Here I determine, with PBE+D3(BJ) calculations in VASP 6.6.1, the share of Ga replaced by Al at which Ga3In3Se4S2 (Cm) has a formation energy of -0.579 eV/atom within 0.003 eV/atom. My calculations cover 0, 33.3, 66.7 and 100 % and nothing else.

My first run is at 100 % and yields -0.602 eV/atom. The first run uses the setting at one end of the range and gives a value that is too low. Only settings on one side remain, so 33.3 % comes next. It gives -0.552 eV/atom.

Drawing a straight line through the last two results, I expect the target at about 69 %. At 66.7 %, the nearest setting, I get -0.580 eV/atom. This result is within the tolerance, which ends the search after three runs.

Here is the complete set of runs, in the sequence in which I performed them.

```
share replaced (%)  formation energy (eV/atom)
100                                     -0.602
33.3                                    -0.552
66.7                                    -0.580
```